## Which strain along [100] under uniaxial stress brings Ge2Bi2Te5 (Cm) to the wanted density?

We look for the strain along [100] under uniaxial stress at which the density of Ge2Bi2Te5 (Cm) reaches 6.61 g/cm³, within 0.01 g/cm³, and answer this with PET-MAD-S 1.6 calculations in UPET. We restrict the search to 0, +0.75, +1.5 and +2.25 %, since the setup allows runs at these settings only.

We begin with a run at +2.25 %, which gives 6.55 g/cm³. The result so far is too low. Since stretching a crystal usually lowers its density, the search moves to +1.5 %, which gives 6.58 g/cm³.

A straight line through the last two runs reaches the target at about +0.75 %. The nearest available setting is +0.75 %, and it gives 6.61 g/cm³. This is within the tolerance, so the search ends.